# A target bulk modulus among crystals that contain magnesium

Sought: a crystal among 11 crystals that contain magnesium with a bulk modulus of 37.3 GPa, to within 2.0 GPa. Calculations use PET-OMAD-S in UPET, one candidate after another.

The following values of volume per atom for the candidates come from earlier calculations.

```
candidate       structure  volume per atom (Å³)
Mg2SeS              P-4m2                24.285
LiMgAgSn            F-43m                18.280
Mg5Te3Se2             R3m                30.325
MgZn2Cu            P4/mmm                14.437
MgSnC2N4             C2/m                13.172
Mg3Bi2              Pn-3m                30.963
Mg4Zn2Te3S3            Cm                26.122
MgPdBi       half-Heusler                22.025
Mg2Zn4Te3S3            Cm                24.774
Mg3SbP               Cmme                24.365
KNaMg2As2            P4mm                24.733
```

Earlier results for crystals that contain magnesium link volume per atom and bulk modulus: where the volume per atom is larger, the bulk modulus is mostly lower. This rule guides the search. First up is Mg2Zn4Te3S3, with a result of 52.7 GPa. The result is too high. Next is Mg5Te3Se2, whose volume per atom is larger at 30.325 Å³, and it gives 37.7 GPa. This crystal meets the target within the tolerance, which ends the search.